**Search of crystals that contain arsenic for a given Young's modulus**

Which of 12 crystals that contain arsenic has a Young's modulus of 73.38 GPa, within 3.00 GPa? The Young's modulus is calculated with PBE in GPAW 26.7.0, one candidate at a time. Values of mean nearest-neighbour distance for the candidates, taken from earlier calculations:

| candidate | structure | mean nearest-neighbour distance (Å) |
|---|---|---|
| LiZnAs | half-Heusler | 2.59 |
| AlGa5As6 | C222 | 2.49 |
| Li3As | Fm-3m | 2.66 |
| Tl2SnAs2S6 | P-3 | 2.48 |
| TiTl2As2S6 | P-3 | 2.47 |
| Al4AsP3 | P-4m2 | 2.40 |
| BaZnAsF | P4/nmm | 2.64 |
| K4ZnAsP | R3m | 2.89 |
| ZnSnAsP | Pmm2 | 2.47 |
| Li2ZnCdAs2 | P-4m2 | 2.64 |
| Al3AsP2 | Cmc2_1 | 2.40 |
| ZnGeAs2 | I-42d | 2.48 |

The choice is guided by earlier results for crystals that contain arsenic: where the mean nearest-neighbour distance is larger, the Young's modulus is mostly lower.

For Al3AsP2, the first candidate, the Young's modulus is 108.67 GPa. Too high. Next is LiZnAs, whose mean nearest-neighbour distance is larger at 2.59 Å, giving 96.95 GPa. To bring the value down, Li3As with a larger mean nearest-neighbour distance (2.66 Å) is calculated next: 75.08 GPa. With the result inside the tolerance of the target, this crystal is the one sought. The search took three runs.